### Exercise: the density of W3MoO12 (P4/mmm) as a function of the biaxial strain in the (110) plane

Suppose we need W3MoO12 (P4/mmm) with a density of 6.575 g/cm³, within 0.020 g/cm³. Which biaxial strain in the (110) plane achieves this? Calculations with LDA in VASP 6.6.1 will tell. Calculations are available only at the following settings: -2, -1, 0, +1 and +2 %.

Starting at 0 %, the calculation yields 6.423 g/cm³.

Recall that stretching a crystal usually lowers its density. The value so far being too low, the next run takes −2 %, and the result is 6.582 g/cm³. We have reached the target of 6.575 g/cm³ within the tolerance, so we stop.